The aim is to find the pressure at which ZrNb3Al2C2 (P3m1) has a mean nearest-neighbour distance of 2.364 Å, to within 0.001 Å. Calculations were performed with r2SCAN using GPAW 26.7.0. Results exist for the settings 0, 1.5, 3 and 6 GPa only. Intermediate settings were not computed.

The first run, at 6 GPa, gives 2.348 Å. As pressure usually brings the atoms closer together, and the value obtained so far was too low, the search continued with 1.5 GPa. The result was 2.364 Å. This value lies within the tolerance of the target, and the search stops after two runs.